# A screen of point defects in crystals that contain sulfur for a target change in volume per atom

Our target is a change in volume per atom of -1.256 %, within 0.200 %, among 12 point defects in crystals that contain sulfur. Candidates are calculated one at a time with r2SCAN+D3(BJ) in VASP.

We start from the distance to the site's neighbours values of the candidates, which earlier calculations have already provided.

```
candidate  crystal structure                      defect  mean distance to neighbours (Å)
In8TeSe6S                 Cm                    12.5% Zn                           2.4982
Sb2S3                   Pnma   I-doped, cell of 40 atoms                           2.9550
HfS2               CdI2 type  Si-doped, cell of 27 atoms                           2.7329
WS2                 P6_3/mmc  Nb-doped, cell of 24 atoms                           2.4358
W2SeS3                  P3m1   I-doped, cell of 36 atoms                           2.8052
Nb2W2SeS7               P3m1                    4.76% Sb                           2.9234
TiMoS4                   R3m   P-doped, cell of 24 atoms                           2.4047
GeSeS                   P3m1  Ta-doped, cell of 27 atoms                           2.5202
PtSnSe2S2               P3m1                    16.7% Bi                           2.7619
GaS                 P6_3/mmc  Cl-doped, cell of 32 atoms                           2.5787
TaMoSe2S2              P-6m2  Cl-doped, cell of 24 atoms                           2.5805
MoSeS                  P-3m1                      25% Sb                           2.8603
```

Among point defects in crystals that contain sulfur, a larger distance to the site's neighbours has mostly gone together with a larger change in volume per atom in earlier results. This trend guides which candidate we try next.

The search starts with PtSnSe2S2 with 16.7% Bi, which gives 2.141 %. Being above the target, this calls for a candidate with a smaller distance to the site's neighbours. Nb-doped WS2, at 2.4358 Å, gives 0.368 %. Since the value is too high, the next candidate should have a smaller distance to the site's neighbours. We chose P-doped TiMoS4, with 2.4047 Å, and found -1.270 %. P-doped TiMoS4 gives -1.270 %, close enough to -1.256 %, and is the answer after three runs.